TlBr (rock salt): adjusting the thickness of a film with (110) faces to reach a set band gap

Using VASP 6.6.1 and PBEsol, we search for the thickness of a film with (110) faces at which TlBr (rock salt) reaches a band gap of 2.31 eV within 0.06 eV. Calculations are available only at the following settings: 4.6, 9.3, 13.9 and 18.6 Å.

A first calculation at 4.6 Å returns 3.40 eV. Our first choice was an extreme setting, and it produced a value that is too high. Only one side of the range is left to search. Running 13.9 Å gives 2.33 eV. That value lies close enough to the target of 2.31 eV, and the search stops after two runs.